# Finding the pressure at which CsGaO2 (Fd-3m) reaches a target minimum direct gap

For CsGaO2 (Fd-3m), the aim is to find the pressure at which the minimum direct gap comes to 5.9 eV, within 0.1 eV, using mBJ calculations in VASP. Relaxed structures were taken from a prior step with r2SCAN. Within this work, runs are possible at 0, 5, 10 and 15 GPa and at no other settings.

A first run is made at 0 GPa and gives 5.0 eV. Because the opening run already used the outermost setting and came out too low, the search could move in one direction only. The next run used 5 GPa, with the result 5.4 eV. From a straight line through the last two points, about 11.2 GPa should reach the target. Running at the nearest setting, 10 GPa, gives 5.7 eV. The last two runs, joined by a straight line, place the target at about 13.3 GPa. At 15 GPa, the nearest setting to that, the result is 5.9 eV. The tolerance is satisfied at this point, which concludes the search.